This record follows a search for the share of Al replaced by Si that brings the lattice parameter c of Al3SbAsP (P3m1) to 9.81 Å, within 0.01 Å. All runs used r2SCAN in VASP. Results can be looked up for the settings 0, 3.7, 8.33 and 16.67 %, but not for any intermediate setting.

Starting at 3.7 %, we obtain 10.02 Å. This value is too high. With only one run we cannot tell in which direction to move, so we try 16.67 % next and get 9.81 Å. This is within tolerance: 9.81 Å at 16.67 %. The search took two runs.